**Screening crystals of space group Pmm2 that contain nitrogen for a particular formation energy**

One at a time, 10 crystals of space group Pmm2 that contain nitrogen are examined with PBEsol in Quantum ESPRESSO to find a crystal whose formation energy comes to -0.4617 eV/atom, within 0.0500 eV/atom. Previous calculations have established the volume per atom of all the candidates, which are summarised in the table below.

```
candidate  volume per atom (Å³)
Al3InP3N                  18.27
ZrNbN2                    11.30
WMoN2                     10.00
V2W2CN3                    9.37
AlIn3SbN3                 17.72
HfMoN2                    10.67
AlBSbN                    14.44
In6As4PN                  25.14
GaIn3As3N                 23.09
Ta2NbN3                   11.23
```

Previous results for crystals of space group Pmm2 that contain nitrogen reveal that the volume per atom and the formation energy tend to rise together, those with a larger volume per atom mostly having a higher formation energy. This helps to narrow the search.

For HfMoN2, the first crystal examined, the result is -1.2173 eV/atom. The last result lies below the target, which points to a crystal with a larger volume per atom. Al3InP3N, at 18.27 Å³, produces -0.4997 eV/atom. That matches the target of -0.4617 eV/atom, so this crystal is the one being looked for.